**Selection of a crystal by density from crystals of space group Imm2 that contain nitrogen**

Which of 14 crystals of space group Imm2 that contain nitrogen has a density of 7.2 g/cm³, within 0.4 g/cm³? The density is calculated with PBE in VASP 6.6.1, one candidate at a time.

The candidates and their known mean atomic masses:

```
candidate	mean atomic mass (u)
Hf2MoCN2	82.2
GaIn2As2N	77.2
Zr3Hf3N8	65.8
Al5P4N	27.3
WMo3N2	83.3
LuAlGaN3	52.3
ZrTiNbN3	45.7
VWN2	65.7
Ta2CN	97.0
TiNbWN3	61.1
Al3SbPN	41.3
Al3PN2	23.3
Ga3SbPN	62.7
In3SbPN	85.2
```

The search is guided by earlier results for crystals of space group Imm2 that contain nitrogen, in which a higher mean atomic mass mostly came with a higher density.

The calculation for Zr3Hf3N8 comes first and yields 8.1 g/cm³. Above target, so the next candidate is TiNbWN3, with a lower mean atomic mass of 61.1 u. It gives 9.9 g/cm³. The result for TiNbWN3 moved away from the target, against the rule of thumb. The mean atomic mass alone does not decide the outcome. The search continues. Since the value is above the target, the search moves to a lower mean atomic mass. Al3SbPN, at 41.3 u, yields 3.6 g/cm³. A straight line through the last two results puts the target at a mean atomic mass of about 52.6 u. Of the remaining candidates, LuAlGaN3 comes nearest (52.3 u) and gives 8.1 g/cm³. By a linear estimate, the target corresponds to a mean atomic mass of about 50.1 u. Among the remaining crystals, ZrTiNbN3 at 45.7 u is closest. It gives 7.0 g/cm³. With this result inside the tolerance, the crystal is identified and the search is complete after five runs.